## Screening crystals of space group Cmmm that contain silicon by Debye temperature

Target: Debye temperature of 404 K ± 10 K among 9 crystals of space group Cmmm that contain silicon. Candidates are calculated one by one with PET-OMat-S in UPET.

Each candidate's volume per atom is already known from earlier calculations, as listed below.

| candidate | volume per atom (Å³) |
|---|---|
| NbWSi4 | 14.218 |
| BaZrInSi2 | 24.771 |
| HfVCo4Si4 | 12.949 |
| VW2MoSi8 | 13.480 |
| HfNbCo4Si4 | 13.117 |
| YRh2ReSi2 | 16.452 |
| NbSi3C4 | 9.359 |
| CrWSi4 | 12.922 |
| HfTaCo4Si4 | 13.056 |

The choice of candidates follows a trend seen earlier for crystals of space group Cmmm that contain silicon. Those with a larger volume per atom mostly have a lower Debye temperature.

Starting with HfNbCo4Si4: 497 K.

Too high, so a crystal with a larger volume per atom is next: YRh2ReSi2 (volume per atom 16.452 Å³). It gives 420 K.

To bring the value down, BaZrInSi2 is chosen for its larger volume per atom (24.771 Å³). Result: 200 K.

After three runs, no crystal was found. The search rule and the results point to a volume per atom from 16.452 Å³ to 24.771 Å³. No remaining candidate lies in that window. Closest so far: YRh2ReSi2, with 420 K.